The aim here is to find the pressure at which Ta (bcc) has a density of 16.47 g/cm³, to within 0.02 g/cm³. The runs were done with revPBE in GPAW 26.7.0. Calculations are available only at the following settings: 0, 1.5, 3 and 4.5 GPa.

At 0 GPa, the starting point, the result is 16.22 g/cm³. The value so far is too low. Since pressure raises the density, the next setting to try is 1.5 GPa, which gives 16.34 g/cm³.

From the last two runs, a linear estimate places the target at about 3.1 GPa. At 3 GPa, the closest available setting, the result is 16.47 g/cm³. This is within the tolerance of the target, so the search stops here after three runs.